Calculations with PBE in the unnamed plane-wave code were run to find the uniaxial strain along z that brought the pressure of SiC (zinc blende) to 4.39 GPa within 0.50 GPa. The calculations could be set up at -3, -2.5, -2, -1.5, -1, -0.5, +0.5, +1, +1.5, +2 and +3 % and at no other settings.

The first run, at -1.5 %, gave 3.29 GPa.
Because stretching a crystal lowers the pressure in it, and because the value so far was too low, the search continued with -2 %. This run gave 4.43 GPa.
This was within the tolerance, and the search ended after two runs.